# Matching a wanted degree of spin polarisation near the Fermi level within crystals of space group R-3m

The aim is to find, among 12 crystals of space group R-3m, one with a degree of spin polarisation near the Fermi level of 64 % to within 3 %. Each candidate is calculated in turn with WC in SIESTA 5.4.2. All crystals entered the calculations in structures previously relaxed with PBEsol.

The mean atomic masses of the candidates, known in advance, are:

<table>
<tr><th>candidate</th><th>mean atomic mass (u)</th></tr>
<tr><td>Ni3Pd</td><td>70.6</td></tr>
<tr><td>CoPd6Pt</td><td>111.6</td></tr>
<tr><td>CoNi</td><td>58.8</td></tr>
<tr><td>Ta4CrC5</td><td>83.6</td></tr>
<tr><td>Ru6GeSn</td><td>99.7</td></tr>
<tr><td>FeCu</td><td>59.7</td></tr>
<tr><td>Fe3Pd</td><td>68.5</td></tr>
<tr><td>FeNi3</td><td>58.0</td></tr>
<tr><td>FePt</td><td>125.5</td></tr>
<tr><td>Co3Pd</td><td>70.8</td></tr>
<tr><td>FePd</td><td>81.1</td></tr>
<tr><td>HfVO4</td><td>48.9</td></tr>
</table>

For crystals of space group R-3m, earlier results link a higher mean atomic mass to a lower degree of spin polarisation near the Fermi level in most cases. Candidates are picked with this in mind.

First, CoNi: the result is 71 %. This is too high, so the next candidate has a higher mean atomic mass: Fe3Pd, with 68.5 u. It gives 66 %. This crystal falls within the tolerance and is therefore the match. The search took two runs.